Which share of N replaced by C brings the lattice parameter b of ZrHf4N5 (Immm) to 4.5643 Å, within 0.0060 Å? Calculations with PET-MAD-S 1.6, done in UPET, settle this. The choice of setting is limited to 0, 20, 80 and 100 %.

Start at 80 %. The run gives 4.6312 Å.

The value so far is too high. A second run follows at 20 %, to see which way to go. Result: 4.5669 Å. This lies within the tolerance. The search is complete after two runs.